Of 9 crystals that contain bismuth, which reaches a formation energy of 0.275 eV/atom (tolerance 0.060 eV/atom)? Each candidate is calculated in turn with PBEsol in the unnamed plane-wave code.

Known volume per atom per candidate, taken from previous calculations:

```json
[
  {"candidate": "MgHgBi (half-Heusler)", "volume per atom (Å³)": 27.781},
  {"candidate": "InGeBiSe4 (I-4m2)", "volume per atom (Å³)": 25.789},
  {"candidate": "HfPbBi2O6 (Pmm2)", "volume per atom (Å³)": 17.017},
  {"candidate": "ZnSiBi2 (I-42d)", "volume per atom (Å³)": 30.150},
  {"candidate": "Cd4Bi2O (I4/mmm)", "volume per atom (Å³)": 23.116},
  {"candidate": "Co2CuBiO4 (C2/m)", "volume per atom (Å³)": 11.219},
  {"candidate": "NaBiO3 (R3c)", "volume per atom (Å³)": 13.297},
  {"candidate": "CaBiAsO6 (P312)", "volume per atom (Å³)": 13.104},
  {"candidate": "BaBiAsO6 (P312)", "volume per atom (Å³)": 15.400}
]
```

For crystals that contain bismuth, volume per atom and formation energy have mostly risen together in earlier results: a larger volume per atom, a higher formation energy. Candidates are picked accordingly.

For Co2CuBiO4, calculated first, the result is −0.856 eV/atom.

Being below the target, this result points to a crystal with a larger volume per atom. InGeBiSe4, whose volume per atom is 25.789 Å³, gives −0.264 eV/atom.

Since the value is below the target, ZnSiBi2 follows, with its larger volume per atom of 30.150 Å³. It gives 0.246 eV/atom.

ZnSiBi2 meets the target with 0.246 eV/atom, after three runs.